The target is a band gap of 2.9 eV, with a tolerance of 0.2 eV, and the candidates are 11 crystals that contain tin. Their band gap is calculated individually with HSE03 in VASP. The geometries on which these values rest were obtained by relaxation with PBEsol.

The candidates are listed below with their mean atomic mass, which is known beforehand.

```
candidate           mean atomic mass (u)
Cs2SnPbI5Br (Pmmm)                 130.6
Ba2TiSnO6 (Pmm2)                    53.7
SnPb6Te7 (R-3)                     161.1
GeSnO4 (C2)                         42.6
Cu2SnS3 (Cc)                        57.0
Ge7Sn (P3m1)                        78.4
SnPb4TeS4 (R3m)                    120.3
Mg2SnO4 (spinel)                    33.0
Si2GeSnO8 (P-4m2)                   31.3
CaSnPbCl6 (P312)                    64.3
Si2SnO6 (C222)                      30.1
```

Within crystals that contain tin, those with a higher mean atomic mass have in earlier results mostly shown a smaller band gap. The next candidate is chosen with this in mind. Starting with Cu2SnS3, one obtains 0.4 eV. The result falls short of the target. The next candidate is therefore Si2SnO6, whose mean atomic mass is lower at 30.1 u. Its result is 4.8 eV. A straight line through the last two results places the target at a mean atomic mass of about 41.7 u. Of the remaining candidates, GeSnO4 comes nearest (42.6 u), and it gives 3.9 eV. By a linear estimate, the target corresponds to a mean atomic mass of about 56.5 u. The candidate nearest to this, Ba2TiSnO6 at 53.7 u, yields 3.3 eV. No match was found. The mean atomic mass of the wanted crystal should fall between 53.7 u and 57.0 u, judging by the results so far and the guiding rule, and no candidate left untried lies in that interval. Among the crystals computed in four runs, Ba2TiSnO6 came closest, with 3.3 eV.